## Adjusting pressure to bring V3Sn (P6_3/mmc) to a target lattice parameter a

Question: at which pressure does the lattice parameter a of V3Sn (P6_3/mmc) reach 5.61 Å, within 0.01 Å? I answer it with PET-OMat-S calculations in UPET. The settings available to me are 0, 2, 4 and 8 GPa, and no others.

The first setting I try is 8 GPa. Result: 5.54 Å. The last result is too low, and pressure usually shortens the lattice parameters. I therefore chose 2 GPa as the next setting. Result: 5.62 Å. Close enough to 5.61 Å. I stop the search after two runs. Interpolated between the runs, the value would be exactly 5.61 Å at roughly 2.75 GPa.